Question: which of 10 gallium-doped crystals that contain silicon reaches a substitution energy of 0.426 eV, to within 0.060 eV? Candidates are run one after another with r2SCAN in VASP 6.6.1.

The table below lists the change in volume per atom of each candidate, as found in earlier calculations.

```json
[
  {"candidate": "Pd2Si", "crystal structure": "antifluorite", "defect": "Ga-doped, cell of 24 atoms", "change in volume (%)": 0.7},
  {"candidate": "Si10GeSn5", "crystal structure": "P2", "defect": "Ga-doped, cell of 32 atoms", "change in volume (%)": -1.4},
  {"candidate": "SiGeO4", "crystal structure": "P-42_1m", "defect": "Ga-doped, cell of 24 atoms", "change in volume (%)": 1.1},
  {"candidate": "SiGeSnN4", "crystal structure": "Imma", "defect": "Ga-doped, cell of 28 atoms", "change in volume (%)": 0.6},
  {"candidate": "TaSi4C5", "crystal structure": "P3m1", "defect": "Ga-doped, cell of 40 atoms", "change in volume (%)": -0.9},
  {"candidate": "FeSi", "crystal structure": "CsCl type", "defect": "Ga-doped, cell of 32 atoms", "change in volume (%)": 0.5},
  {"candidate": "Si2GeC", "crystal structure": "P3m1", "defect": "Ga-doped, cell of 36 atoms", "change in volume (%)": 0.4},
  {"candidate": "Mo3Si", "crystal structure": "Pm-3n", "defect": "Ga-doped, cell of 32 atoms", "change in volume (%)": 0.4},
  {"candidate": "Si7Sn", "crystal structure": "I-42m", "defect": "Ga-doped, cell of 32 atoms", "change in volume (%)": -1.4},
  {"candidate": "Si3Ge3N8", "crystal structure": "P3", "defect": "Ga-doped, cell of 28 atoms", "change in volume (%)": 1.0}
]
```

Since earlier results for gallium-doped crystals that contain silicon show a larger change in volume per atom mostly going with a higher substitution energy, the search follows that pattern when choosing candidates.

The first candidate is Ga-doped Si2GeC, with a substitution energy of -1.419 eV. The result is below the target, so the next candidate should have a larger change in volume per atom. Ga-doped SiGeO4, with 1.1 %, comes out at 1.247 eV. From the last two results, a straight line suggests a change in volume per atom of roughly 0.9 %. We try Ga-doped Si3Ge3N8 (1.0 %), the nearest remaining, and get 1.208 eV. Too high. We move to a smaller change in volume per atom and try Ga-doped FeSi (0.5 %), which gives 0.451 eV. That matches the target of 0.426 eV, so the search ends here.